Candidates are calculated one after another until one has a maximum atomic spin moment of 2.3 μB, within 0.1 μB. The pool holds 8 crystals of space group Pm. The method is PBEsol in the unnamed plane-wave code. Earlier calculations provide the density of states at the Fermi level for all candidates. The table gives them.

```
candidate   DOS at the Fermi level (states/eV per atom)
FeNi3B4                                            0.43
CdCo3O4                                            0.77
FeCo3B4                                            0.39
V2Pd3PtGe2                                         0.75
FePt3B4                                            0.36
Ba2VBiO6                                           0.23
Ba2VSbO6                                           0.19
FePd3B4                                            0.40
```

Earlier results for crystals of space group Pm show a trend. Those with a higher density of states at the Fermi level mostly have a larger maximum atomic spin moment. This guides the choice of candidate.

First, FePt3B4 is calculated. It gives 0.8 μB.

This is below the target. The next candidate should have a higher density of states at the Fermi level. The choice is CdCo3O4 (0.77 states/eV per atom), which gives 2.3 μB.

The crystal matches the target within the tolerance. No further candidates are needed.